**Ba2LaNbO6 (C2/m): adjusting strain along [100] under uniaxial stress to reach a chosen minimum direct gap**

At which strain along [100] under uniaxial stress does Ba2LaNbO6 (C2/m) have a minimum direct gap of 4.15 eV, within 0.01 eV? We answer this question with mBJ calculations in VASP. Before these calculations, we relax the crystal structures with HSE06. For this question, the available settings are -2, -1, 0, +1 and +2 %, and we cannot compute any values in between.

At 0 %, our first run yields 4.18 eV. This is too high, and one run does not show which way to move, so we make a second run at +2 %. It gives 4.13 eV. From a linear estimate based on the last two runs, we expect the target near +1.2 %. We run at +1 %, the closest available setting, and obtain 4.15 eV. The search stops here, with three runs in total, because this value matches 4.15 eV closely enough.